This memo records a search for the pressure at which AlCuTe2 (P3m1) has a volume per atom of 26.02 Å³, within 0.10 Å³, using LDA in SIESTA. Calculations can be carried out for 0, 2, 4 and 6 GPa only, and at no other setting.

The first run, at 0 GPa, gives 26.82 Å³. The current value is too high. Since pressure lowers the volume per atom, the next run uses 4 GPa. It gives 25.27 Å³. The last two runs, joined by a straight line, give an estimate of about 2.1 GPa. The next run is at 2 GPa, the nearest setting available, and gives 25.98 Å³. This satisfies the tolerance, so no further runs are needed. Total: three runs.